**Finding the biaxial strain in the (001) plane that gives WTeS (Pm) a desired band gap**

To find out which biaxial strain in the (001) plane gives WTeS (Pm) a band gap of 0.666 eV, within 0.020 eV, we carry out a series of rev-vdW-DF2 calculations in Quantum ESPRESSO 7.5. Calculations are available only at the following settings: -1, 0, +1 and +2 %.

Starting at 0 %, the result is 0.548 eV.

The value is below the target, but a single run does not show the direction, so we try +2 % next and obtain 0.211 eV.

Following a straight line through the previous two results leads to about −0.7 %, so the next run is at −1 %. It gives 0.652 eV.

This is within the tolerance, so the search ends here after three runs.